Target: a minimum direct gap of 0.6 eV within 0.1 eV, among 9 crystals of space group Cmm2 that contain germanium. Each candidate is calculated in turn with r2SCAN in VASP. Below are the volumes per atom of all candidates, as calculated earlier.

```
candidate  volume per atom (Å³)
Hf2SiGeO8                  10.4
SiGe7                      22.4
ZrGeSn2O8                  11.6
Si2GeSnO8                   9.2
HfGeSn2O8                  11.5
SiGeSn2O8                  10.3
Si5GeSn2                   23.7
TiGeSn2O8                  11.0
Si5Ge3                     21.0
```

Earlier results for crystals of space group Cmm2 that contain germanium show that a larger volume per atom mostly goes with a smaller minimum direct gap. This guides the choice of candidates.

1. For Si2GeSnO8, the first candidate, minimum direct gap is 3.3 eV.
2. The result is too high, which points to a larger volume per atom. The next candidate is therefore Si5Ge3, with a volume per atom of 21.0 Å³, and it gives 0.6 eV.

Match found after two runs: this crystal meets 0.6 eV within tolerance.